At what pressure does the maximum atomic spin moment of Mn3PtN (R-3m) reach 1.22 μB, within 0.06 μB? Calculations with PBEsol in VASP 6.6.1 answer this question. Calculations can be run only at the settings 0, 4, 8 and 16 GPa.

Starting at 16 GPa, we obtain 1.10 μB.

With the first run at the edge of the range and its value too low, one side of the range is closed. The next run is at 8 GPa. Its value is 1.40 μB. The settings 8 GPa and 16 GPa are neighbours in the list of those available. The target of 1.22 μB lies between their results. Neither result falls within the tolerance. The closer of the two is 16 GPa, with 1.10 μB. A straight line between the two results reaches the target at about 12.8 GPa.